Tuning the minimum direct gap of Rb3Na2Br5 (I4/mmm) by adjusting the biaxial strain in the (001) plane

At what biaxial strain in the (001) plane does the minimum direct gap of Rb3Na2Br5 (I4/mmm) reach 4.87 eV, to within 0.01 eV? Calculations with HSE06 in the unnamed code answer the question. The structures used here come from an earlier relaxation with PBE, a different method from the one used for the values. The calculations can only be run at a fixed set of settings, however: 0, +1.5, +3 and +4.5 %.

A first calculation at +1.5 % comes out at 4.92 eV. This is above the target, but one run alone cannot say in which direction to move. A second run at 0 % gives 4.96 eV. A linear estimate from the last two runs points to roughly +3.4 %, so the next run is at +3 %, the nearest available, giving 4.87 eV. Close enough to the target of 4.87 eV, that result ends the search.